Target: a volume per atom of 21.85 Å³ ± 0.04 Å³ for BeTe (zinc blende). Runs with LDA in the unnamed plane-wave code vary the uniaxial strain along z until the target is met. Runs are possible only at -3, -2.5, -2, -1.5, -1, -0.5, 0, +0.5, +1, +1.5, +2, +2.5 and +3 %.

We start at 0 % and get 21.42 Å³.

The current result is too low. It is known that stretching a crystal usually gives it more volume. This points to +1 %, which gives 21.63 Å³.

The linear estimate from the last two runs is about +2.05 %. We run at +2 %, the closest available setting, and get 21.85 Å³.

With this result inside the tolerance, the search ends. It takes three runs in all.